This example searches 12 crystals of space group P3m1 for a density of 4.215 g/cm³, within 0.100 g/cm³. Using VASP with rev-vdW-DF2, we calculate the candidates one by one.

The following table lists the candidates together with their mean atomic mass, which is already known.

```
candidate	mean atomic mass (u)
HfPd4Te5Se5	109
BiSbS3	85
Ga2B4PN5	24
Al4In2PN5	37
FeSnN2	51
Si7Ge4PbC4	46
Ti2W2TeSe7	95
TaSnSe2S2	87
AlBAs2	47
Hf2PtSe4S2	104
Cd2SnTeSe2	105
VSnSe3S	73
```

The choice is guided by earlier results for crystals of space group P3m1. In these, a higher mean atomic mass mostly comes with a higher density. Our first choice is FeSnN2, and its density turns out to be 6.399 g/cm³. This is above the target. A lower mean atomic mass should help. Ga2B4PN5 has a mean atomic mass of 24 u, and its result is 3.400 g/cm³. Joining the last two results with a straight line points to a mean atomic mass near 31 u. The closest remaining candidate is Al4In2PN5, at 37 u, which yields 4.417 g/cm³. After three runs, it is worth taking stock. The rule behind the search, together with the values computed so far, places the wanted mean atomic mass between 24 u and 37 u. None of the candidates left to try has a value in that interval, so the search stops at this point. Of the crystals computed, Al4In2PN5 came closest, at 4.417 g/cm³.